Which of 11 crystals of space group Cmcm has a density of 6.041 g/cm³, within 0.200 g/cm³? Calculations with PET-OMat-S in UPET 0.3.1, one candidate at a time, can find out. Each candidate comes with a known mean atomic mass, shown in the following table.

\begin{tabular}{lr}
\hline
candidate & mean atomic mass (u) \\
\hline
HfTi2AlN & 63.0 \\
V3AsP2 & 48.3 \\
Re3B & 142.4 \\
LaAu & 167.9 \\
Fe2OF3 & 30.8 \\
NbB & 51.9 \\
Ta3N5 & 76.6 \\
Y3TaO7 & 50.9 \\
TiAl & 37.4 \\
CoHS2 & 31.0 \\
CuS & 47.8 \\
\hline
\end{tabular}

Earlier results for crystals of space group Cmcm show that those with a higher mean atomic mass mostly have a higher density as well, which helps guide the choice. A calculation for CoHS2 opens the search and yields 3.677 g/cm³. Since the value is below the target, NbB follows, its mean atomic mass of 51.9 u being higher. It returns 7.438 g/cm³. By a linear estimate from the last two results, the target lies near a mean atomic mass of 44.1 u. The closest remaining candidate is CuS, at 47.8 u, which yields 4.681 g/cm³. To bring the value up, a crystal with a higher mean atomic mass is chosen: Y3TaO7, at 50.9 u. It gives 6.294 g/cm³. Too high, then. Next is V3AsP2, whose mean atomic mass of 48.3 u is lower, and it yields 5.719 g/cm³. In the end, no crystal turned up. Between 48.3 u and 50.9 u is where the mean atomic mass of the sought crystal ought to fall, according to both the rule behind the search and the values obtained so far, but every candidate not yet tried lies outside that band. The best near miss was Y3TaO7, at 6.294 g/cm³.